Task: find which of 15 crystals of three elements has a mean nearest-neighbour distance of 2.755 Å, within 0.030 Å. The mean nearest-neighbour distance is calculated for one candidate at a time with r2SCAN+rVV10 in the unnamed plane-wave code.

Candidates and their known mean atomic mass:

```
candidate,structure,mean atomic mass (u)
In2PN,Pmc2_1,68.7
NbMoTe4,Cm,116.5
LiMn2O3,C2/c,27.5
MnSb2F12,P-1,35.1
Ti2BC,P2_1/m,29.6
Mg3ZnO4,Cmmm,25.3
Al3NiRu2,P4/mmm,57.0
B3PN2,Cmcm,15.2
MnNiO3,R-3,32.3
Nb2SnS6,P-3m1,55.2
Sc3AlO,Pm-3m,35.6
LiAuSb,P4/nmm,108.6
MgNiSb,half-Heusler,68.3
TiSnO3,cubic perovskite,42.9
MgSc3O,Pm-3m,35.0
```

In earlier results on crystals of three elements, mean atomic masses and mean nearest-neighbour distances mostly rise together, a higher mean atomic mass going with a larger mean nearest-neighbour distance. The search relies on this.

Al3NiRu2 comes first and gives 2.538 Å.

To raise the result, In2PN is tried, with a higher mean atomic mass of 68.7 u. It gives 2.267 Å.

Against the rule of thumb, In2PN moved the result away from the target. Mean atomic mass alone does not decide, and the search goes on. Next, with a higher mean atomic mass: LiAuSb (108.6 u), giving 2.776 Å.

With this crystal the target 2.755 Å is met, and the search ends after three runs.